Selecting among films that contain gallium by work function

This memo describes a search among 13 films that contain gallium for a crystal whose work function is 5.00 eV, within 0.05 eV. Each candidate is calculated in turn with PBEsol in VASP.

The table below lists the mean nearest-neighbour distance of every candidate, taken from earlier calculations.

```json
[
  {"candidate": "Li5Al9Ga6(111)", "crystal structure": "–", "film": "12 Å, Ga at the surface", "mean nearest-neighbour distance (Å)": 2.81},
  {"candidate": "LaGaSi(11-20)", "crystal structure": "–", "film": "8 Å, Si at the surface", "mean nearest-neighbour distance (Å)": 2.70},
  {"candidate": "GaBSbN(11-20)", "crystal structure": "R3m", "film": "5.2 Å", "mean nearest-neighbour distance (Å)": 1.78},
  {"candidate": "LiGaCuPTe(110)", "crystal structure": "–", "film": "10 Å, Cu at the surface", "mean nearest-neighbour distance (Å)": 2.44},
  {"candidate": "AlGaSbP(11-20)", "crystal structure": "R3m", "film": "6.2 Å", "mean nearest-neighbour distance (Å)": 2.43},
  {"candidate": "Ti2Ga3Si3(100)", "crystal structure": "–", "film": "8 Å, Si at the surface", "mean nearest-neighbour distance (Å)": 2.60},
  {"candidate": "GaIn2Te2Se(11-20)", "crystal structure": "P3m1", "film": "6.3 Å", "mean nearest-neighbour distance (Å)": 2.77},
  {"candidate": "Zn2GaInNi4(110)", "crystal structure": "–", "film": "8 Å, In at the surface", "mean nearest-neighbour distance (Å)": 2.44},
  {"candidate": "GaCo3(0001)", "crystal structure": "P6_3/mmc", "film": "6.1 Å", "mean nearest-neighbour distance (Å)": 2.45},
  {"candidate": "GaP(001)", "crystal structure": "rock salt", "film": "5.1 Å", "mean nearest-neighbour distance (Å)": 2.44},
  {"candidate": "GaBSbAs(11-20)", "crystal structure": "R3m", "film": "5.8 Å", "mean nearest-neighbour distance (Å)": 2.20},
  {"candidate": "Li2GaIr(110)", "crystal structure": "F-43m", "film": "4.2 Å", "mean nearest-neighbour distance (Å)": 2.50},
  {"candidate": "GaInSb2(010)", "crystal structure": "Cm", "film": "5.7 Å", "mean nearest-neighbour distance (Å)": 2.91}
]
```

In earlier results for films that contain gallium, the mean nearest-neighbour distance and the work function mostly move in opposite directions, so that a larger mean nearest-neighbour distance tends to mean a smaller work function. The candidates are picked with this in mind.

Starting with GaCo3(0001), the calculated work function is 4.93 eV.

That is too low. A candidate with a smaller mean nearest-neighbour distance is needed, so AlGaSbP(11-20) (2.43 Å) comes next and gives 5.03 eV.

That value is close enough to 5.00 eV, so this crystal is the one sought, found after two runs.